Among 11 crystals of space group I4_1/amd, we calculate the minimum direct gap of one candidate at a time with PBEsol in VASP, looking for one within 0.100 eV of 1.302 eV.

We can start from earlier results, which give the following values of formation energy for the candidates.

```
candidate  formation energy (eV/atom)
BaLi4P2                         -0.67
ZrSiS4                          -1.07
HfTiS4                          -1.22
BiVO4                           -2.05
ZrS2                            -1.48
NaLaS2                          -1.86
YSbO4                           -2.32
CsReO4                          -1.86
HfSiSe4                         -0.73
TaGaO4                          -2.44
CsReS4                          -0.52
```

Earlier results for crystals of space group I4_1/amd offer a useful guide: those with a higher formation energy mostly have a smaller minimum direct gap. First up is HfSiSe4, and its minimum direct gap is 0.888 eV. The value lies below the target. A crystal with a lower formation energy should help, so HfTiS4 (-1.22 eV/atom) is next, giving 1.241 eV. That matches the target of 1.302 eV, so this crystal is the one the search was after.